This memo tracks a search over 15 crystals that contain iridium. Target density of states near the Fermi level: 1.55 states/eV per atom, within 0.03 states/eV per atom. Runs use r2SCAN in the unnamed plane-wave code, one crystal at a time.

For every candidate, the mean atomic mass is known in advance. It is given below.

\begin{tabular}{lrr}
\hline
candidate & structure & mean atomic mass (u) \\
\hline
Ta2IrW & P4/mmm & 184.5 \\
Co2PtIrSi4 & Pm & 77.2 \\
TiCuIrW & P4mm & 121.9 \\
CuAgIrRu & P4mm & 116.2 \\
IrRu2 & Immm & 131.5 \\
Ir3Si2 & P-3m1 & 126.6 \\
CaIr2O6 & P-31m & 57.8 \\
ZrIr3 & Cu3Au type & 167.0 \\
PdIrSi & P-62m & 108.9 \\
Ba2IrO4 & I4/mmm & 75.8 \\
Ag2RhIr & P3m1 & 127.7 \\
Al6Cu3Ir & P3m1 & 54.5 \\
Pt3Ir & P4/mmm & 194.4 \\
Zr2Ni2IrRuSi4 & C222 & 70.5 \\
Fe2IrSn & F-43m & 105.7 \\
\hline
\end{tabular}

For crystals that contain iridium, earlier results show a trend: those with a higher mean atomic mass mostly have a higher density of states near the Fermi level. The search uses this. First candidate: CaIr2O6. Its density of states near the Fermi level is 0.52 states/eV per atom. Too low. Next is a crystal with a higher mean atomic mass: Pt3Ir, at 194.4 u. It gives 1.53 states/eV per atom. This is the crystal in question, and the search is done.